Screening of aluminium vacancies for a target value of defect formation energy

A crystal with a defect formation energy of 9.61 eV, within a tolerance of 0.40 eV, is sought among 13 aluminium vacancies. Calculations are performed one crystal at a time, with SevenNet-l3i5 in SevenNet.

The following values of outward shift of the neighbours were taken from earlier calculations on the candidates.

| candidate | crystal structure | defect | mean outward shift of neighbours (Å) |
|---|---|---|---|
| GaAlN2 | P3m1 | Al vacancy, +0.5% biaxial strain in the (0001) plane, cell of 35 atoms | 0.23 |
| BaAlCdSi2 | P3m1 | Al vacancy, cell of 29 atoms | -0.78 |
| LuAl3O6 | R3 | Al vacancy (site 1 of 3), cell of 39 atoms | 0.15 |
| Al2GaIn3As6 | P3m1 | Al vacancy (site 2 of 2), cell of 35 atoms | -0.54 |
| InAlSb2 | R3m | Al vacancy, cell of 27 atoms | -0.20 |
| AlRu | CsCl type | Al vacancy, cell of 31 atoms | -0.11 |
| AlWMo2 | Heusler | Al vacancy, cell of 31 atoms | -0.05 |
| Al4InP5 | R3m | Al vacancy (site 2 of 4), cell of 29 atoms | -0.16 |
| LiAl | R-3m | Al vacancy, +2% biaxial strain in the (111) plane, cell of 31 atoms | -0.24 |
| Al6NiRu | P-6m2 | Al vacancy (next to 3 Ru), cell of 31 atoms | 0.04 |
| TiAlGa | I4_1md | Al vacancy (next to 2 Al, 4 Ga and 6 Ti), cell of 23 atoms | -0.03 |
| NbAlO4 | Cmmm | Al vacancy, +2% biaxial strain in the (001) plane, cell of 23 atoms | 0.28 |
| AlGa2As3 | P3m1 | Al vacancy, cell of 53 atoms | -0.22 |

For aluminium vacancies, earlier results indicate that the defect formation energy is mostly higher where the outward shift of the neighbours is larger. The candidates are chosen on this basis.

The Al vacancy in InAlSb2 was calculated first and yielded 1.09 eV.

As the last result is too low, the Al vacancy in GaAlN2, with a larger outward shift of the neighbours (0.23 Å), was calculated next and gave 9.42 eV.

The result lies within the tolerance, and the crystal is taken as the one that was looked for.